A target volume per atom among crystals that contain titanium

We seek, among 15 crystals that contain titanium, a crystal whose volume per atom equals 24.421 Å³ to within 0.500 Å³. Each candidate is computed in turn with rev-vdW-DF2 in VASP 6.6.1.

For every candidate, mean atomic mass is known in advance:

| candidate | structure | mean atomic mass (u) |
|---|---|---|
| HfTiTe2Se2 | Pm | 107 |
| ZrTi3Te3Se5 | P3m1 | 84 |
| Ti2Pd | I4/mmm | 67 |
| Ti5Ge3Sn3C5 | P3m1 | 55 |
| TiMnI6 | R3 | 108 |
| TiGaNi2 | Heusler | 59 |
| Zr2HfTiSe8 | P2/m | 87 |
| TiSi2SnC2 | P3m1 | 41 |
| TiNiP2Se6 | C2 | 64 |
| TiMo3Se8 | P-6m2 | 81 |
| Hf2TiS6 | C2/m | 66 |
| Ti2TaReS8 | P2/m | 60 |
| TiZn2 | cubic Laves | 60 |
| Ti2VWSi8 | C222 | 46 |
| TiPbSeC | P3m1 | 87 |

For crystals that contain titanium, earlier results show that a higher mean atomic mass mostly goes with a larger volume per atom. This trend guides the choice of the next candidate. We begin with TiSi2SnC2, obtaining 14.353 Å³. Since the value is too low, ZrTi3Te3Se5 is tried next, having a higher mean atomic mass of 84 u. It yields 24.218 Å³. This crystal is the one sought, and the search ends after two runs.